## Adjusting the biaxial strain in the (010) plane to reach a target in-plane stress in Ni4B3 (Pnma)

We look for the biaxial strain in the (010) plane at which Ni4B3 (Pnma) has an in-plane stress of 3.933 GPa. A result within 0.500 GPa of this counts as a match. All runs use PET-OMAD-S in UPET 0.3.1. The settings available to us are limited to -1.6, -0.8, +0.8 and +1.6 %, so the search has to stay within these values.

The search starts at +0.8 %, where the result is 2.232 GPa. The value so far is too low. We know that more stretching needs more tensile stress, so the next setting should lie on the side this points to. We try +1.6 %, which gives 4.227 GPa. We have reached 3.933 GPa within the tolerance, and the search ends here. If we want exactly 3.933 GPa, interpolating between the runs gives a setting of about +1.482 %.